# Screening crystals of space group I-4 for minimum direct gap

Given 11 crystals of space group I-4, we look for one whose minimum direct gap equals 1.30 eV within 0.20 eV, calculating candidates one by one with PBEsol in Quantum ESPRESSO. The mean nearest-neighbour distance of each candidate is known from earlier calculations and is listed below.

| candidate | mean nearest-neighbour distance (Å) |
|---|---|
| TiSnS4 | 2.287 |
| LiLaW2S8 | 2.317 |
| Mg2SiSnP4 | 2.356 |
| CaZrHfPbO6 | 2.165 |
| BAsO4 | 1.515 |
| CdSO4 | 1.604 |
| Al2CdS4 | 2.299 |
| ZrSi5N8 | 1.759 |
| Al4SbAs2P | 2.444 |
| MgSO4 | 1.557 |
| MgCdGe2P4 | 2.382 |

Among crystals of space group I-4, a larger mean nearest-neighbour distance mostly goes with a smaller minimum direct gap, according to earlier results. The search uses this rule.

The first candidate is MgSO4. Its minimum direct gap comes out as 5.69 eV. The result exceeds the target. We therefore choose Al4SbAs2P, whose mean nearest-neighbour distance is larger (2.444 Å), and obtain 1.00 eV. Linear estimate from the last two points: a mean nearest-neighbour distance of about 2.387 Å. The closest remaining candidate is MgCdGe2P4, at 2.382 Å, which gives 1.33 eV. Since this agrees with the target 1.30 eV, the crystal sought has been found.